Which pressure brings the lattice parameter c of LaSi (Pnma) to 5.9502 Å, within 0.0050 Å? PBEsol calculations in VASP 6.6.1 are made at several settings to find out. Runs are available only at 0, 1, 2, 3 and 4 GPa.

At 4 GPa, the first result is 5.8939 Å. So far the value was too low. The next setting, 2 GPa, lies on the side indicated by the fact that pressure usually shortens the lattice parameters. Its result was 5.9373 Å. By a straight line through the two latest values, the target lies at about 1.4 GPa. At 1 GPa, the nearest setting, the result is 5.9614 Å. The target of 5.9502 Å falls between the results of the neighbouring settings 1 GPa and 2 GPa. No setting lies between them, and neither result is within the tolerance. 1 GPa gives the closest value, 5.9614 Å. Linear interpolation estimates the crossing at about 1.5 GPa.